**Solving for share of Al replaced by Sc: the band gap of AlN (P4_2/mnm)**

We look for the share of Al replaced by Sc that brings the band gap of AlN (P4_2/mnm) to 3.51 eV within 0.20 eV, using LDA in CP2K 2026.2. Runs are possible at 0, 25, 50, 75 and 100 %, and at no other setting.

The first run, at 75 %, gives 2.24 eV. This falls short of the target, and one point cannot tell the direction. A second run at 100 % gives 1.89 eV.

The last step went the wrong way, so we try 25 %, on the other side. It gives 3.12 eV. Through the last two results, a straight line hits the target near 1 %. At 0 %, the nearest setting we can use, we get 4.11 eV. We find no setting that satisfies the tolerance. The target 3.51 eV falls between the results of the adjacent settings 0 % and 25 %. The nearer one is 25 %, at 3.12 eV, and a straight line through both results crosses the target at about 15 %.